At what pressure does BaSrZr2O6 (P4/mmm) reach a band gap of 3.831 eV, within 0.004 eV? I addressed this with a series of r2SCAN calculations in VASP. Calculations can be carried out only at the following settings: 0, 1.5, 3, 4.5 and 6 GPa.

I started the search at 0 GPa, which gave 3.785 eV. My first run, at an end of the range of settings, fell short of the target. With every remaining setting on one side of it, I continued with 3 GPa and obtained 3.829 eV. The value at 3 GPa, 3.829 eV, satisfies the target. This required two runs altogether.